**Finding the biaxial strain in the (111) plane at which AlN (rock salt) reaches a target minimum direct gap**

Which biaxial strain in the (111) plane gives AlN (rock salt) a minimum direct gap of 7.69 eV? We accept results within 0.06 eV. The calculations use GPAW with GLLB-SC. We did not relax the structures again. They had been relaxed with r2SCAN before. Only a fixed set of settings can be used. These are -1.6, -0.8, 0, +0.8 and +1.6 %.

At +1.6 %, the first run gives 7.33 eV.

The first run already sat at an end of the range and came out too low. So the search can only move in one direction. We try +0.8 % next. It gives 7.68 eV. This meets the target. At +0.8 %, the value is 7.68 eV. The search took two runs.